Finding a crystal with a required longitudinal speed of sound among crystals of space group Pmmn

This section shows how to search a set of 11 crystals of space group Pmmn for a longitudinal speed of sound of 9.8 km/s, within 0.2 km/s. The longitudinal speed of sound of each candidate is calculated in turn with PET-MAD-S 1.6 in UPET. The following table gives the volume per atom for every candidate. These values were obtained in earlier calculations.

```
candidate  volume per atom (Å³)
ScInN2                    11.93
YScN2                     13.04
ScTiN2                    10.36
CaCdF4                    13.22
K3AuSi4                   29.10
HfTiC2                    11.39
Cu2AgSn                   15.69
BaSrCl4                   30.65
TiV                       15.11
Zr2CN                     12.54
Au3Pb                     21.56
```

Earlier results for crystals of space group Pmmn show that those with a larger volume per atom mostly have a lower longitudinal speed of sound. We use this trend to guide our choice.

To begin with, we calculate BaSrCl4 and find a longitudinal speed of sound of 4.0 km/s. Since the value is too low, the next candidate should have a smaller volume per atom. We take YScN2 (13.04 Å³) and find 8.1 km/s. This is too low, so we next choose a crystal with a smaller volume per atom: ScTiN2, whose volume per atom is 10.36 Å³. It gives 9.8 km/s. Its value matches the target of 9.8 km/s within the tolerance, so this crystal is the one we sought.